For NbMo (Cmmm), we want the thickness of a film with (100) faces at which its mean nearest-neighbour distance equals 2.704 Å within 0.003 Å. Runs with PBE in VASP settle this. The settings available for the runs were 6.5, 8.1, 9.7 and 11.3 Å, and no others.

The first run, at 11.3 Å, gives 2.713 Å. Because the starting setting was already at the edge of the range, a result that is too high leaves the search with only one direction to move in. Trying 8.1 Å next gives 2.683 Å. The runs at 8.1 Å and 11.3 Å lie on either side of the target, so we go to 9.7 Å between them, which gives 2.706 Å. With this result inside the tolerance, we can stop the search.